### Search among films that contain aluminium for a specified value of the ionisation energy

Which of 14 films that contain aluminium has an ionisation energy of 7.4 eV, to within 0.1 eV, is determined by calculating one candidate after another with HSE06 in VASP. The structures used here were obtained from a previous relaxation with PBEsol.

For each candidate, the band gap has been obtained in earlier calculations. These values are collected in the table below.

| candidate | crystal structure | film | band gap (eV) |
|---|---|---|---|
| AlGaInP3(11-20) | P3m1 | 9.9 Å | 1.688 |
| Al5As4P(100) | I-4m2 | 6.0 Å | 0.878 |
| Al6As5P(010) | Cm | 12.0 Å | 1.678 |
| Al3SbAs2(100) | Imm2 | 8.3 Å | 1.693 |
| Al2GaAs3(100) | I-4m2 | 10.1 Å | 1.376 |
| AlGaPN(11-20) | P3m1 | 6.9 Å | 2.390 |
| Al2BAs2P(010) | – | 11 Å, P at the surface | 1.294 |
| AlIn4Sb3As2(010) | Cm | 6.7 Å | 0.772 |
| KTi2AlO6(110) | Amm2 | 4.3 Å | 4.860 |
| Al2SbAs(11-20) | R3m | 12.6 Å | 1.279 |
| AlGaInSb3(11-20) | P3m1 | 4.4 Å | 1.791 |
| ScAl2InO6(010) | P2_1/c | 5.1 Å | 3.706 |
| Sc2AlCu3O6(11-20) | – | 10 Å, Al at the surface | 3.610 |
| Al3GaSb3P(010) | Cm | 10.6 Å | 1.096 |

In earlier results for films that contain aluminium, the band gap and the ionisation energy mostly increase together. This relation, limited to films that contain aluminium, served as a guide in the search.

Starting with Al2GaAs3(100), a value of 5.6 eV is obtained. With the result below the target, KTi2AlO6(110) is selected next for its larger band gap of 4.860 eV. This yields 7.4 eV. As this value lies within the tolerance of the target, the search among the crystals was concluded with this candidate.